This search asks which biaxial strain in the (0001) plane gives Al3InO6 (R3) a minimum direct gap of 5.059 eV, within 0.020 eV. The calculations are done with HSE06@PBE in GPAW. Before these calculations, all structures had been relaxed with PBEsol. Runs can be done at 0, +0.8, +1.6 and +2.4 %, but not at any setting in between or beyond.

Our starting point is 0 %, which gives 5.504 eV. The value from the first run, taken at one end of the settings, is too high. Settings on one side are all that is left to try. Next comes +0.8 %, giving 5.397 eV. The change helped, just not enough, so we push on to +1.6 %. The result there is 5.236 eV. From a straight line through the two latest results, the target should be reached at about +2.48 %. Running at +2.4 %, the nearest option, gives 5.049 eV. This lies within the tolerance, and we stop here after four runs.